Selection of a crystal from films with (001) faces for a set ionisation energy

Among 13 films with (001) faces, a crystal with an ionisation energy of 7.4 eV, to within 0.1 eV, was sought. Candidates were calculated one after another with r2SCAN+D3(BJ), using the unnamed code.

Values of the band gap for each candidate were available from earlier calculations and are listed in the following table.

\begin{tabular}{lrrr}
\hline
candidate & crystal structure & film & band gap (eV) \\
\hline
Ca2PN3(001) & Cmce & 5.6 Å & 2.65 \\
HfO2(001) & P2\_1/c & 5.2 Å & 4.79 \\
Ag2CO3(001) & P2\_1/m & 4.9 Å & 1.77 \\
Li9Bi2Sb(001) & Immm & 21.0 Å & 0.99 \\
Na2Be2O3(001) & P2\_1/c & 4.9 Å & 3.60 \\
SiO2(001) & rutile & 4.0 Å & 2.88 \\
Sr5TeSe4(001) & I4/m & 9.4 Å & 2.63 \\
LaSbO4(001) & Pbcn & 7.7 Å & 2.84 \\
BaTiS4(001) & C2/c & 13.9 Å & 1.54 \\
ScN(001) & rock salt & 4.5 Å & 0.86 \\
SnO2(001) & rutile & 9.7 Å & 1.25 \\
CO2(001) & P4\_12\_12 & 16.9 Å & 6.32 \\
Ag2SeO4(001) & Fddd & 6.3 Å & 1.59 \\
\hline
\end{tabular}

In earlier results for films with (001) faces, crystals whose band gap was larger mostly also had a higher ionisation energy. Candidates were chosen with this in mind. Starting with ScN(001), the calculation gave 3.4 eV. To raise the result, a candidate with a larger band gap was selected, namely Na2Be2O3(001) (3.60 eV). It gave 4.9 eV. As the value fell short of the target, the next candidate was CO2(001), whose band gap was larger at 6.32 eV. The result was 9.4 eV. A linear estimate based on the last two results gave a band gap of about 5.11 eV. The candidate HfO2(001), with 4.79 eV, was closest and resulted in 7.4 eV. With this result the search was complete, as the crystal met the target.